At which biaxial strain in the (10-10) plane does LiNbO2 (P6_3/mmc) have a minimum optical phonon frequency of 60.6 cm⁻¹, within 0.9 cm⁻¹? This is determined with r2SCAN calculations in the unnamed plane-wave code. Calculations can be set up at -2, -1, 0, +1 and +2 % and at no other settings.

A first calculation at 0 % yields 71.3 cm⁻¹.

Above target, direction unknown. Next run at −2 %: 79.0 cm⁻¹.

A straight-line estimate gives about +2.8 %. The nearest setting, +2 %, yields 60.1 cm⁻¹.

That meets the target within the tolerance. The search stops here after three runs.